Runs with PET-OMAD-S in UPET are used to find a crystal with a formation energy of -0.545 eV/atom, within 0.050 eV/atom. There are 14 crystals that contain niobium to choose from, and they are calculated one at a time.

Earlier calculations give the mean nearest-neighbour distance for every candidate. They are listed below.

```
candidate	mean nearest-neighbour distance (Å)
TaNb2N3 (Cm)	2.21
TiNbCN (R3m)	2.14
Ta4NbVN6 (P-6)	2.06
HfNbAlC (P-3m1)	2.37
NbAs (P6_3/mmc)	2.60
YNbBe2SiGe (P-3m1)	2.38
HfNb3C4 (P-43m)	2.09
TiNbAl4 (Amm2)	2.72
TaNbMo2 (P4/mmm)	2.76
TaNb2P3 (C2)	2.51
Ti7NbN8 (C2/m)	2.10
TaNb (P4/mmm)	2.84
Ta3Nb2VN6 (P31m)	2.04
Zr2TiNbSi4 (Pmmm)	2.62
```

Among crystals that contain niobium, a larger mean nearest-neighbour distance mostly goes with a higher formation energy. The search uses this to pick candidates.

Candidate 1 is TaNb2P3, with a formation energy of -1.079 eV/atom. The target is higher than this. A larger mean nearest-neighbour distance is needed. TaNbMo2, with 2.76 Å, yields -0.140 eV/atom. A straight line through the last two results puts the target at a mean nearest-neighbour distance of about 2.65 Å. Among the remaining candidates, Zr2TiNbSi4 comes nearest, at 2.62 Å. It gives -0.559 eV/atom. This is within the tolerance. This crystal is the one sought.